# Identifying, among crystals of space group C2/m, a crystal of given band gap

The aim is to identify, among 13 crystals of space group C2/m, a crystal whose band gap is 1.0 eV within 0.2 eV. Candidates are calculated sequentially with LDA, using GPAW. Structural relaxation preceded the calculations and was carried out with r2SCAN. The table below gives the known mean atomic mass of every candidate.

| candidate | mean atomic mass (u) |
|---|---|
| Ag3W5 | 155.4 |
| CaH2CClO3 | 17.2 |
| SiGe3O8 | 31.2 |
| Y2ScAl2InN6 | 39.6 |
| Mg2TaN3 | 45.3 |
| VWSi4 | 57.9 |
| HfZn3AlGa2 | 77.3 |
| Sc2Si2O7 | 23.5 |
| ZrHf3Ti2N6 | 67.2 |
| ZnCd2C3N6 | 34.2 |
| ZrTa6C7 | 90.1 |
| Sc2Sn2O7 | 39.9 |
| Sc2Ge2O7 | 31.6 |

Among crystals of space group C2/m, a higher mean atomic mass has in earlier results mostly gone with a smaller band gap, and the choice is made accordingly. The first calculation, for ZrHf3Ti2N6, gives 0.0 eV. This is below the target, so a crystal with a lower mean atomic mass is taken next: Mg2TaN3, with a mean atomic mass of 45.3 u. It gives 1.1 eV. With this result the target of 1.0 eV is met within the tolerance, and the search among the crystals ends here.